Finding a crystal with a chosen surface energy among films with (11-20) faces

Calculations with PBE in GPAW are used to find, among 13 films with (11-20) faces, one whose surface energy is 0.91 J/m² within 0.02 J/m². Candidates are taken one at a time. For each candidate, the mean nearest-neighbour distance is already known from previous calculations and is tabulated below.

| candidate | crystal structure | film | mean nearest-neighbour distance (Å) |
|---|---|---|---|
| ZrSiC2(11-20) | P6_3mc | 5.0 Å | 1.92 |
| Ge2SnTe2Se(11-20) | P3m1 | 6.3 Å | 2.67 |
| Li2Zn2AsP(11-20) | R3m | 6.2 Å | 2.46 |
| NaAuTe(11-20) | P6_3/mmc | 7.1 Å | 2.79 |
| Pb2SeS(11-20) | R-3m | 6.4 Å | 2.92 |
| GaBAs2(11-20) | P3m1 | 5.6 Å | 2.18 |
| ZnSiN2(11-20) | P3m1 | 9.2 Å | 1.78 |
| CaAl2Ge2(11-20) | P-3m1 | 6.3 Å | 2.64 |
| Ge3C(11-20) | R3m | 3.7 Å | 2.03 |
| ZnO(11-20) | wurtzite | 9.9 Å | 1.95 |
| CoNiSi2As2(11-20) | R3m | 6.1 Å | 2.35 |
| ZnSiAsP(11-20) | R3m | 5.8 Å | 2.32 |
| Cd2SeS(11-20) | R3m | 8.6 Å | 2.54 |

Previous work on films with (11-20) faces shows that a larger mean nearest-neighbour distance usually goes with a lower surface energy. Within films with (11-20) faces, this serves as a guide when choosing which candidate to calculate.

For ZnSiAsP(11-20), the first candidate, the surface energy comes out at 0.41 J/m². Since the result falls short of the target, ZnSiN2(11-20) is chosen next for its smaller mean nearest-neighbour distance of 1.78 Å. Its value is 0.90 J/m². The crystal sought has therefore been found, after two runs.